To find the share of Nb replaced by W at which TaNbC2 (P-6m2) has a density of 12.125 g/cm³ (within 0.200 g/cm³), I did a series of r2SCAN runs with VASP 6.6.1. We can run at 0, 33.3, 66.7 and 100 %, but not at anything in between or beyond those.

I started at 66.7 %, which gave 13.338 g/cm³. Too high, then, though from one point there's no telling which way to go. I therefore did a second run at 33.3 %, which came out at 11.991 g/cm³. That falls within the tolerance, so no further runs were needed.